**Ni5PtSi3 (Amm2): adjusting biaxial strain in the (001) plane to reach a given density**

For Ni5PtSi3 (Amm2) I look for the biaxial strain in the (001) plane that brings the density to 9.243 g/cm³ within 0.020 g/cm³. The runs are PBEsol calculations done in GPAW 26.7.0. Calculations can be done at -2.4, -1.2, 0, +1.2 and +2.4 % and at no other settings.

The run at 0 % comes first and gives 9.165 g/cm³.
Because stretching a crystal usually lowers its density, a value that is too low tells me which side to search. I choose -1.2 % and obtain 9.251 g/cm³.
This meets the target of 9.243 g/cm³ within the tolerance, so no further run is needed.
Interpolation between the runs puts exactly 9.243 g/cm³ at about -1.09 %.